### Adjusting the volume per atom of MgNb2O6 (P-42_1m) by strain along [110] under uniaxial stress

For MgNb2O6 (P-42_1m), the task is to locate the strain along [110] under uniaxial stress that gives a volume per atom of 11.880 Å³, with a tolerance of 0.010 Å³. The runs are done with PBE in VASP. It is worth keeping in mind that the runs are limited to a fixed set of settings, namely 0, +0.75, +1.5 and +2.25 %.

At 0 %, the starting point, the result is 11.795 Å³. Our current result is too low. We know from physics that stretching a crystal usually gives it more volume. This points to +1.5 % as the next setting, and the calculation gives 11.918 Å³. A straight line through the last two runs reaches the target at about +1.04 %. The nearest setting available is +0.75 %, which gives 11.856 Å³. The settings +0.75 % and +1.5 % are neighbours in the available range, and the target of 11.880 Å³ lies between their results, yet neither result falls within the tolerance. The closer of the two is +0.75 %, with 11.856 Å³. A straight line between the two results reaches the target at about +1.04 %.

The table below lists every run described above, in the order in which it was made.

| strain (%) | volume per atom (Å³) |
|---|---|
| 0 | 11.795 |
| 1.5 | 11.918 |
| 0.75 | 11.856 |